Determination of the biaxial strain in the (11-20) plane that sets the band gap of SiC (P6_3mc)

This section determines the biaxial strain in the (11-20) plane for which SiC (P6_3mc) has a band gap of 2.39 eV, with a tolerance of 0.02 eV. The calculations were done with the unnamed plane-wave code at the r2SCAN level. Permitted settings for the runs: 0, +1, +2 and +3 %.

Run 1 at +2 % gives 2.17 eV. As the value is too low and one run gives no direction, a second calculation is performed at +3 %, with the result 2.07 eV.

A straight line through the last two runs reaches the target at about −0.2 %. The nearest available setting is 0 %, which gives 2.39 eV. The result is within the tolerance, so no further runs are needed. Total: three runs.